BN (zinc blende): reaching a target maximum zone-centre vibration frequency by varying the share of B replaced by Al

For BN (zinc blende), the share of B replaced by Al is changed until the maximum zone-centre vibration frequency comes to 924.53 cm⁻¹, within 20.00 cm⁻¹. Method: rev-vdW-DF2. Program: CP2K 2026.2. Runs are available only at 0, 25, 50, 75 and 100 %.

First run: 0 %, giving 1149.19 cm⁻¹. First run: extreme setting, value too high. Remaining settings lie on one side. Run at 25 % gives 1011.12 cm⁻¹. By a straight line through the last two results, the target lies near 41 %. So the next run is at 50 %. It gives 935.98 cm⁻¹. That is close enough to 924.53 cm⁻¹. Search done after three runs.